Among 13 crystals that contain ruthenium, we search for one with a density of states near the Fermi level of 0.393 states/eV per atom within 0.040 states/eV per atom, calculating each candidate separately with WC in FLEUR. The calculations used crystal structures that had been relaxed beforehand with PBEsol.

The following table gives the known mean atomic mass of each candidate.

| candidate | structure | mean atomic mass (u) |
|---|---|---|
| LiIn2Ru | Heusler | 84.4 |
| GdRu3 | Cu3Au type | 115.1 |
| Co4PdPt2Ru | P2/m | 104.2 |
| NbRu | CsCl type | 97.0 |
| TiTaCo2Ru2 | Imm2 | 91.5 |
| TiNiRuSi2 | I-4m2 | 52.8 |
| Al4CoPtRu2 | P4/mmm | 70.5 |
| Ba2TaRuO6 | Fm-3m | 65.3 |
| TaNbRu2 | Heusler | 119.0 |
| TaRuN | P4/nmm | 98.7 |
| TaRu | CsCl type | 141.0 |
| MnCoRuSi | F-43m | 60.8 |
| AlCu2Ru | P-3m1 | 63.8 |

Among crystals that contain ruthenium, a higher mean atomic mass has mostly come with a higher density of states near the Fermi level in earlier results. The search used this to decide which candidate to try.

1. For the first candidate, TaRuN, the result is 0.711 states/eV per atom.
2. Since the value is too high, the next candidate is LiIn2Ru, with a lower mean atomic mass of 84.4 u. Its result is 0.493 states/eV per atom.
3. A straight line through the last two results suggests a mean atomic mass near 77.8 u. Of those remaining, Al4CoPtRu2 (70.5 u) is closest, and it gives 0.417 states/eV per atom.

The search stopped here, since this crystal gives the required value within the tolerance.